To find a crystal among 8 crystals of space group P-43m whose minimum optical phonon frequency equals 40.30 cm⁻¹ within 2.00 cm⁻¹, we calculated the minimum optical phonon frequency candidate by candidate using PET-OMAD-S in UPET.

Values of the bulk modulus for all candidates are available from earlier calculations and are listed below.

```
candidate  bulk modulus (GPa)
Cu3SbTe4                 48.5
Rb4TiSe4                 15.2
K4TiSe4                  16.8
Mg4HfN4                 133.3
AlGa3P4                  79.5
In4AsP3                  61.9
Mg3ZnSe4                 49.4
Si5Sn3                   64.0
```

Earlier results for crystals of space group P-43m link a higher bulk modulus to a higher minimum optical phonon frequency in most cases, and this tendency served as a guide in choosing among them.

The search started with Si5Sn3, whose minimum optical phonon frequency comes out as 59.37 cm⁻¹.

This is above the target, so we turned to a crystal with a lower bulk modulus, namely Mg3ZnSe4 (49.4 GPa), which gives 64.99 cm⁻¹.

Unexpectedly in light of the rule of thumb, Mg3ZnSe4 brings the value further from the target, implying that more than the bulk modulus is involved. We then continued the search. As the value lies above the target, the search continued with K4TiSe4, which has a lower bulk modulus of 16.8 GPa and gives 38.96 cm⁻¹.

This crystal is therefore the one sought, and the search ended after three runs.